One at a time, candidates from 10 crystals that contain nitrogen are calculated with PBEsol in CP2K until one shows an effective electron mass of 0.24 mₑ, within 0.02 mₑ. For each candidate the band gap is already known from earlier work of this kind and appears in the table that follows.

```
candidate  structure  band gap (eV)
Y2ScGaN4        R-3m            0.5
YScAl2N4        Fmmm            0.6
AlGa2BN4          Cm            2.7
Ge2SnN4           Pm            0.9
InAlN2            C2            1.0
Ge3Sn3N8          C2            0.4
ZnSiN2           R3m            0.6
ScInN2           R3m            1.2
Si5PbN8           Pm            1.8
Y3GeN3O2        Fmm2            2.2
```

Among crystals that contain nitrogen, a larger band gap has mostly gone together with a larger effective electron mass in earlier results, and the choice of candidates follows this trend. The first candidate is Ge2SnN4, whose effective electron mass comes out as 0.18 mₑ. This is too low, so a crystal with a larger band gap comes next: ScInN2, with a band gap of 1.2 eV. It gives 0.20 mₑ. A straight line through the last two results suggests a band gap near 1.8 eV. Si5PbN8, at 1.8 eV, is the nearest remaining candidate and yields 0.57 mₑ. After three runs, the search closes without a crystal of the required kind. The rule applied throughout, together with the values obtained, points to a band gap between 1.2 eV and 1.8 eV, yet no remaining candidate lies in that range. Of the computed crystals, ScInN2 comes nearest, with 0.20 mₑ.